**Tuning Pt (fcc) to a chosen density of states near the Fermi level by varying the share of Pt replaced by Ir**

We want to find the share of Pt replaced by Ir that brings the density of states near the Fermi level of Pt (fcc) to 1.23 states/eV per atom, give or take 0.03 states/eV per atom, using PBEsol in Quantum ESPRESSO 7.5. Runs can be done at 0, 25, 50, 75 and 100 %, but not at any setting in between or beyond.

We start at 0 % and get 1.49 states/eV per atom. The value from the first run, taken at one end of the settings, is too high. Settings on one side are all that is left to try. Next comes 25 %, giving 1.41 states/eV per atom.

Drawing a straight line through the last two points puts the target near 81 %, so we run at 75 %, the closest setting available, and get 1.21 states/eV per atom. The run at 75 % gives 1.21 states/eV per atom, which meets the target, so we stop after three runs.